Finding the crystal among bismuth-doped crystals with the wanted change in volume per atom

Among 11 bismuth-doped crystals, we are looking for a change in volume per atom of 2.52 %, within 0.20 %, calculating one candidate after another with PBEsol in VASP.

The table below collects the distance to the site's neighbours of each candidate, taken from earlier calculations.

```
candidate   crystal structure                                                                defect  mean distance to neighbours (Å)
ZnHgSiSe4                 I-4                                            Bi-doped, cell of 35 atoms                            2.735
Si3Sn2C                  P3m1                                            Bi-doped, cell of 24 atoms                            2.874
VCr2O6               P4_2/mnm                                            Bi-doped, cell of 36 atoms                            2.114
Pb2TeSe                  R-3m                                            Bi-doped, cell of 28 atoms                            3.072
TaNbCN                   R-3m                                            Bi-doped, cell of 32 atoms                            2.348
Al2Fe3Si3                 P-1                                            Bi-doped, cell of 32 atoms                            2.673
ZnSnP2                  I-42d                                            Bi-doped, cell of 32 atoms                            2.682
Mg3Pb3SeS5               P3m1                                            Bi-doped, cell of 48 atoms                            2.903
CoS                 NiAs type                                            Bi-doped, cell of 36 atoms                            2.626
ZrTiPb2O6                P4mm                                            Bi-doped, cell of 40 atoms                            2.145
NbW2CN2                 P-6m2  Bi-doped, −2.4% biaxial strain in the (0001) plane, cell of 24 atoms                            2.349
```

For bismuth-doped crystals, past results suggest that a smaller change in volume per atom usually comes with a larger distance to the site's neighbours. We pick candidates with that in mind.

The first candidate is Bi-doped Si3Sn2C, and it gives 0.11 %. The value is too low, so we went for Bi-doped CoS, which has a smaller distance to the site's neighbours of 2.626 Å. It gives 6.18 %. Going by a linear estimate from the last two results, the target lies at a distance to the site's neighbours of about 2.776 Å. The best match left is Bi-doped ZnHgSiSe4 at 2.735 Å, giving 2.58 %. That matches the target of 2.52 %, so this crystal is our answer and the search is done.